Setting the density of Co8SiGe3 (Imm2) through the choice of pressure

Which pressure gives Co8SiGe3 (Imm2) a density of 9.558 g/cm³, within 0.030 g/cm³? Runs with LDA in SIESTA 5.4.2 settle it. Calculations are limited to the settings 0, 4, 8 and 16 GPa.

A first calculation at 0 GPa yields 9.264 g/cm³.

So far the result is too low, and pressure raises the density. The search therefore moves to 8 GPa and obtains 9.542 g/cm³. That meets the target 9.558 g/cm³ within the tolerance. Search complete after two runs.